### A target longitudinal speed of sound among crystals that contain beryllium

Calculations with PBEsol in the unnamed plane-wave code are run on one candidate at a time to find which of 13 crystals that contain beryllium has a longitudinal speed of sound of 3.7 km/s, within 0.1 km/s.

The table below shows the volume per atom of every candidate, as known from earlier calculations.

```
candidate     structure  volume per atom (Å³)
BeSeO4              I-4                13.055
ZnBeTe2           I-42d                24.761
BeSO4               I-4                11.872
BeCd4Se5            I-4                25.333
BeCuN            P2_1/c                 9.930
Zn3Be2SeS4        I-4m2                17.679
BePd          CsCl type                10.948
ZnBe3SeS3           R3m                16.088
BeCu2GeTe3Se         P1                23.649
Mg2BeCd2Te5         R3m                31.360
Be2Cd2Te3Se          C2                25.825
BeTeO4              I-4                14.958
MgBe4CdTe6           P3                25.589
```

The choice of candidates followed a trend seen in earlier results for crystals that contain beryllium, where a larger volume per atom mostly comes with a lower longitudinal speed of sound.

1. Calculating ZnBe3SeS3 first yields a longitudinal speed of sound of 6.6 km/s.
2. That result is too high, so the next candidate is a crystal with a larger volume per atom: Mg2BeCd2Te5, whose volume per atom is 31.360 Å³. It gives 3.5 km/s.
3. The result is too low. A crystal with a smaller volume per atom is chosen next, namely Be2Cd2Te3Se, with 25.825 Å³, and the calculation gives 3.9 km/s.

The search therefore closed without finding a suitable crystal. Both the rule that guided it and the values obtained so far suggest a volume per atom between 25.825 Å³ and 31.360 Å³, yet none of the candidates still untried lies within those bounds. The value for Be2Cd2Te3Se, 3.9 km/s, was the closest one reached.